### Screening crystals that contain germanium for a required maximum zone-centre phonon frequency without LO shift

Among 15 crystals that contain germanium, we want the one whose maximum zone-centre phonon frequency without LO shift lies within 20 cm⁻¹ of 171 cm⁻¹. We calculate the maximum zone-centre phonon frequency without LO shift for one candidate at a time with SevenNet-0, using SevenNet. Previous calculations provide the mean nearest-neighbour distance for every candidate:

```
candidate,mean nearest-neighbour distance (Å)
Si9Ge (R3m),2.37
TiReGe (P-62m),2.58
La4InGe4Sn (P4/m),2.90
ZrHfGe2O8 (Pm),1.86
Ge2SnTe3 (I4/mmm),3.01
Co4GeAs (P-6m2),2.38
HfGeO3 (cubic perovskite),2.21
ZnGeN2 (R3m),1.89
La2AuSi3Ge3 (Amm2),2.61
CaLi4CdGe2 (R-3m),2.72
GeSn3TeS7 (R3m),2.54
CoNiSiGe (P4mm),2.36
W3Si4Ge2 (Fmm2),2.63
GeSnCO (R3m),2.10
La2SiGe (Amm2),2.89
```

We rely on a trend seen earlier for crystals that contain germanium: where the mean nearest-neighbour distance is larger, the maximum zone-centre phonon frequency without LO shift is mostly lower. This helps decide which candidate comes next.

First up is TiReGe, with a calculated maximum zone-centre phonon frequency without LO shift of 263 cm⁻¹.

Too high. We move to a crystal with a larger mean nearest-neighbour distance, namely CaLi4CdGe2 (2.72 Å), which gives 358 cm⁻¹.

The rule of thumb failed for CaLi4CdGe2, whose result moved away from the target. Mean nearest-neighbour distance is only part of the picture, and the search goes on. To bring the value down toward the target, we try a larger mean nearest-neighbour distance. La4InGe4Sn, at 2.90 Å, gives 182 cm⁻¹.

This is close enough to the target, and the search among the candidates ends here after three runs.